Among 9 crystals that contain arsenic, one with a heat capacity at 300 K of 23.7 J/(K·mol of atoms) within 0.1 J/(K·mol of atoms) is sought. r2SCAN calculations in VASP, one candidate at a time.

Earlier calculations give the mean nearest-neighbour distance of each candidate:

| candidate | mean nearest-neighbour distance (Å) |
|---|---|
| Al3As2N (Cmc2_1) | 2.0989 |
| Al2SbAs (R3m) | 2.5188 |
| Ga4SbAs2P (P-42m) | 2.4463 |
| In4SbAs2P (P-42m) | 2.6369 |
| B3SbAsP (Cm) | 2.0295 |
| Cu3AsSe4 (P-43m) | 2.3950 |
| Al4SbAs2P (P-42m) | 2.4545 |
| Al6As5N (P31m) | 2.2226 |
| GaAs (zinc blende) | 2.4542 |

Previous results for crystals that contain arsenic mostly pair a larger mean nearest-neighbour distance with a higher heat capacity at 300 K, and candidates are chosen accordingly.

1. Starting with GaAs: heat capacity at 300 K 23.3 J/(K·mol of atoms).
2. Since the result falls short, the next pick has a larger mean nearest-neighbour distance: Al2SbAs at 2.5188 Å, yielding 22.5 J/(K·mol of atoms).
3. For Al2SbAs the value went the wrong way, so mean nearest-neighbour distance is not the only factor. Continuing. Since the target is undershot, the next candidate is In4SbAs2P, whose mean nearest-neighbour distance is larger at 2.6369 Å, and it returns 23.7 J/(K·mol of atoms).

This crystal is the one looked for, and the search ends here.